### Tuning the volume per atom of Zn4AlInO7 (P6_3/mmc) by strain along [1-100] under uniaxial stress

To find the strain along [1-100] under uniaxial stress that brings the volume per atom of Zn4AlInO7 (P6_3/mmc) to 11.460 Å³ (within 0.005 Å³), a series of r2SCAN calculations was run in VASP 6.6.1. Only the following settings can be checked: -2.4, -1.6, -0.8 and 0 %.

First, at 0 %: 11.549 Å³. The value so far is too high. Since stretching a crystal usually gives it more volume, the next run moves to -1.6 %, which gives 11.488 Å³. The next setting comes from a straight line through the last two runs, which hits the target at roughly -2.33 %. Nearest available is -2.4 %, with 11.458 Å³. That is within tolerance of the target, so the search stops here.